# Tuning the lattice parameter a of ZrHfO4 (P-4m2) by pressure

For ZrHfO4 (P-4m2), the question is which pressure gives a lattice parameter a of 3.5818 Å within 0.0010 Å. Each run is a PBE calculation in Quantum ESPRESSO. The answer is limited to the computed settings, which are 0, 2, 4 and 6 GPa.

At 0 GPa, the starting point, the result is 3.6117 Å. So far the value is too high. It is known that pressure usually shortens the lattice parameters. Accordingly 4 GPa is tried next and yields 3.5916 Å. The last two results, joined by a straight line, point to about 6.0 GPa. At 6 GPa, the nearest setting, the result is 3.5822 Å. The result lies within the tolerance, and the search stops here.

In the following table, the runs are listed in the order in which they were carried out.

| pressure (GPa) | a (Å) |
|---|---|
| 0 | 3.6117 |
| 4 | 3.5916 |
| 6 | 3.5822 |